Our question is simple to state: what pressure brings the lattice parameter c of ZrTi5 (P-6m2) to 13.918 Å, to within 0.030 Å? Calculations with r2SCAN in VASP will tell us. Runs are available at 0, 5, 10 and 20 GPa and at no other settings.

Starting at 0 GPa, the calculation returns 14.262 Å. A value that is too high can be corrected with some basic physics: pressure usually shortens the lattice parameters. So we move to 10 GPa. This gives 13.899 Å. That is within the tolerance, and no further runs are needed.